This study addressed the biaxial strain in the (0001) plane required for a volume per atom of 18.104 Å³ in MoSeS (P6_3mc), within 0.030 Å³. The volume per atom was calculated with LDA using SIESTA. Only the settings 0, +0.75, +1.5 and +2.25 % were available for the calculations.

The first run, at +1.5 %, gave 18.526 Å³. The result was too high, so the next setting was taken on the side indicated by the relation that stretching a crystal usually gives it more volume. +0.75 % was then calculated, giving 18.310 Å³. A linear estimate based on the last two runs gave about +0.03 %, and the next calculation was made at the nearest setting, 0 %. It gave 18.101 Å³. This value fell within the tolerance, so the search was concluded after three runs.

The following table records every run described above, in chronological order.

```json
[
  {"strain (%)": 1.5, "volume per atom (Å³)": 18.526},
  {"strain (%)": 0.75, "volume per atom (Å³)": 18.310},
  {"strain (%)": 0, "volume per atom (Å³)": 18.101}
]
```